A survey of crystals that contain silicon for a target effective electron mass

The question is which of 8 crystals that contain silicon has an effective electron mass of 0.339 mₑ, to within 0.009 mₑ. The effective electron mass is calculated for one candidate at a time with Quantum ESPRESSO at the PBE+D3 level. The crystal structures had previously been relaxed with PBE.

Previous calculations provide the minimum direct gap for all of the candidates. These values are given below.

```
candidate   structure  minimum direct gap (eV)
Si4SnC5          P3m1                      2.4
SiO2           C222_1                      5.6
Si2Ge3PbN8         Pm                      1.2
SiGe5N8           I-4                      2.1
SiGeO4           P2_1                      4.0
Si2CO6             C2                      6.3
LiSiNO         Pca2_1                      5.4
MgSiAs2        Pna2_1                      1.5
```

In earlier results for crystals that contain silicon, the minimum direct gaps and effective electron masses have mostly risen together, a larger minimum direct gap usually meaning a larger effective electron mass. The selection follows this pattern.

The calculation for SiO2, the first candidate, yields 0.559 mₑ.

This is too high, so a crystal with a smaller minimum direct gap is taken next: SiGe5N8, whose minimum direct gap is 2.1 eV. It gives 0.242 mₑ.

The next candidate, SiGeO4, has a larger minimum direct gap, namely 4.0 eV, since the last result was too low. Its value is 0.591 mₑ.

Joining the last two results by a straight line suggests a minimum direct gap near 2.6 eV. Among those left, Si4SnC5 (2.4 eV) is the nearest and gives 0.333 mₑ.

As the value lies within the tolerance of the target, this crystal is the one sought, found after four runs.